**Searching crystals that contain tin for a target maximum zone-centre phonon frequency without LO shift**

Goal: find among 12 crystals that contain tin one with a maximum zone-centre phonon frequency without LO shift of 555.4 cm⁻¹ within 30.0 cm⁻¹. Candidates are calculated one after another using r2SCAN+rVV10 in VASP. Table of volumes per atom, one per candidate, from earlier calculations:

| candidate | volume per atom (Å³) |
|---|---|
| TiSnS4 (P-3m1) | 21.24 |
| GeSnO2 (P4/nmm) | 15.38 |
| ZrSnO4 (Cmmm) | 12.45 |
| PtSnS4 (P-3m1) | 20.95 |
| PtSiSnC (R3m) | 15.17 |
| SiSnC2 (R3m) | 13.59 |
| SnO (P4/nmm) | 17.16 |
| GeSnO4 (Cmmm) | 10.67 |
| SnSe (Pnma) | 27.16 |
| MoSnS4 (P2/m) | 20.88 |
| GeSn (zinc blende) | 28.39 |
| SnSe (P4/nmm) | 27.88 |

Among crystals that contain tin, a larger volume per atom mostly goes with a lower maximum zone-centre phonon frequency without LO shift. This is known from earlier results. The search uses it to pick candidates.

The first candidate is TiSnS4. Its maximum zone-centre phonon frequency without LO shift comes out as 379.6 cm⁻¹. Too low. So the next pick has a smaller volume per atom. SnO, with 17.16 Å³, gives 479.2 cm⁻¹. Drawing a straight line through the last two results gives a volume per atom of about 14.04 Å³. SiSnC2, at 13.59 Å³, is the nearest candidate left. Its result is 875.7 cm⁻¹. Linear estimate: volume per atom about 16.47 Å³. Closest left: GeSnO2, at 15.38 Å³. Value: 556.4 cm⁻¹. This is the crystal the search was for. The search ends.